At what biaxial strain in the (001) plane would the mean nearest-neighbour distance of Ti2TaVC4 (C2/m) reach 2.087 Å, within 0.003 Å? Calculations with SevenNet-l3i5 in SevenNet were used to find out. Only a fixed set of settings was available for the simulations: -4.5, -3, -1.5 and 0 %.

The search began at 0 %, which gave 2.139 Å. With the current value too high, the search drew on a basic fact: stretching a crystal usually moves its atoms apart. Following it, the next run was made at −3 % and gave 2.111 Å.

A straight line through the last two runs reached the target at about −5.6 %. The nearest available setting was −4.5 %, which gave 2.085 Å. That settled it. The result lay within the tolerance, and three runs had been enough.